# Finding the pressure that gives Pt3Sn (Cu3Au type) a chosen Fermi velocity

At which pressure does the Fermi velocity of Pt3Sn (Cu3Au type) reach 3.156 ×10⁵ m/s, within 0.006 ×10⁵ m/s? Calculations with revPBE in FLEUR answer this. These calculations start from structures that had been relaxed with PBEsol, not with the method used for the values themselves. Calculations are available only at the following settings: 0, 2, 4 and 8 GPa.

The search begins at 0 GPa, where the result is 3.126 ×10⁵ m/s. Since the first run already sat at one end of the range of settings and its value was too low, the remaining candidates all lie on one side of it. Of these, 4 GPa comes next, and it gives 3.183 ×10⁵ m/s. A straight line through the last two runs reaches the target at about 2.1 GPa. The nearest available setting is 2 GPa, which gives 3.155 ×10⁵ m/s. This lies close enough to the target, and we stop here.